Which of 17 crystals that contain sulfur has a volume per atom of 19.14 Å³, within 0.60 Å³? The volume per atom is calculated for one candidate at a time with SevenNet-0 in SevenNet. The mean atomic mass of each candidate is already known and is listed below.

| candidate | mean atomic mass (u) |
|---|---|
| CsKZnS2O6 (R3m) | 36.1 |
| CaTiS3 (P4mm) | 36.8 |
| Ba2ZrHfS3O3 (Cmmm) | 68.9 |
| HfSnS4 (P-4m2) | 70.9 |
| ZnCd2HgS4 (Pm) | 77.4 |
| Zn3Cd3SeS5 (Pmm2) | 64.4 |
| TiS (NiAs type) | 40.0 |
| RbLiSO (P3m1) | 35.1 |
| CoS2 (Pa-3) | 41.0 |
| Cr4AlCuS8 (F-43m) | 39.6 |
| CoSO4 (Cmcm) | 25.8 |
| Al2CS (R3m) | 24.5 |
| Pb4SeS3 (Pm-3m) | 125.5 |
| ZnCd2HgS4 (P3m1) | 77.4 |
| CuGeSN (P6_3mc) | 45.6 |
| Hg2SeS (P-4m2) | 128.1 |
| Ta9Co2S6 (P-62m) | 114.0 |

In earlier results for crystals that contain sulfur, the mean atomic mass and the volume per atom mostly rise together, so that a higher mean atomic mass tends to accompany a larger volume per atom. This informs the choice of candidate. The first result, for TiS, is 14.91 Å³. The result is too low, so a crystal with a higher mean atomic mass is taken next: Ba2ZrHfS3O3, with a mean atomic mass of 68.9 u. It gives 20.39 Å³. On a linear estimate from the last two results, a mean atomic mass of roughly 62.3 u is required. The nearest remaining candidate is Zn3Cd3SeS5, at 64.4 u, which yields 19.30 Å³. With this result inside the tolerance, the crystal is identified and the search stops.